Calculations with optB88-vdW in VASP are used to find a pressure for Ti2SiGe (Pmmm). At that setting, the lattice parameter c should equal 4.20 Å within 0.02 Å. The choice of setting is limited. A run can be made at 0, 5, 10 and 15 GPa only.

The search starts at 0 GPa, which gives 4.54 Å. So far the result is too high. It is known that pressure usually shortens the lattice parameters. The search therefore moves to 10 GPa. The value there is 4.29 Å. A straight line through the two latest results suggests about 13.6 GPa. Since 15 GPa is the nearest setting, we run there. It gives 4.21 Å. The target of 4.20 Å is thus met. The search required three runs.

The runs described so far are gathered in the table below, in their original order.

| pressure (GPa) | c (Å) |
|---|---|
| 0 | 4.54 |
| 10 | 4.29 |
| 15 | 4.21 |